**Adjustment of share of S replaced by Te to meet a lattice parameter a specification for Zn5CdSe3S3 (Cm)**

This memo reports a search for the share of S replaced by Te at which Zn5CdSe3S3 (Cm) has a lattice parameter a of 19.880 Å, to within 0.060 Å. All runs use PET-OMAD-S in UPET 0.3.1. Runs are available only at 0, 33.3, 66.7 and 100 %.

Starting at 66.7 % yields 20.372 Å.

A second point is needed to find the direction, as the value is too high. At 0 % it is 19.546 Å.

From the last two points, a linear estimate places the target at about 27 %. The run at 33.3 %, the closest setting, returns 19.876 Å.

The result meets the target (19.880 Å) within tolerance. Search complete.